Calculations with r2SCAN+D3(BJ) in VASP are made, one candidate after another, to find which of 8 crystals of space group P2_1/m that contain oxygen reaches a minimum direct gap of 2.61 eV within 0.10 eV. The volume per atom of each candidate, known from earlier calculations, is listed in the table below.

```
candidate  volume per atom (Å³)
V2O5                      11.17
SbPO4                     13.38
SbAsO4                    14.63
AgCNO                     14.09
MgSnO2                    15.55
CdSnO2                    16.84
ScHO2                      8.94
ZnSnO2                    14.74
```

Earlier results for crystals of space group P2_1/m that contain oxygen show that those with a larger volume per atom mostly have a smaller minimum direct gap. This guides the choice of candidates. The search begins with AgCNO. Its minimum direct gap is calculated to be 3.46 eV. Being too high, this result points to a crystal with a larger volume per atom. The choice falls on MgSnO2 (15.55 Å³), which yields 2.64 eV. The search thus ends with this crystal, whose value matches the target of 2.61 eV within the tolerance.